### Biaxial strain in the (110) plane required for a given strain normal to the plane of CdO (zinc blende)

Calculations with LDA, carried out in CP2K 2026.2, are used to find the biaxial strain in the (110) plane that brings the strain normal to the plane of CdO (zinc blende) to -1.514 %, within 0.300 %. Runs exist for -2, -1, +1 and +2 % only.

Starting at -1 % yields 1.378 %. The value so far is too high. Since a crystal that is stretched in a plane usually gets thinner across it, the next setting is +2 %, on the side this points to. It gives -2.760 %.

Drawing a straight line through the two latest results puts the target near +1.1 %. At +1 %, the nearest setting, the result is -1.392 %. Here the result is close enough to -1.514 % to fall within the tolerance, which ends the search.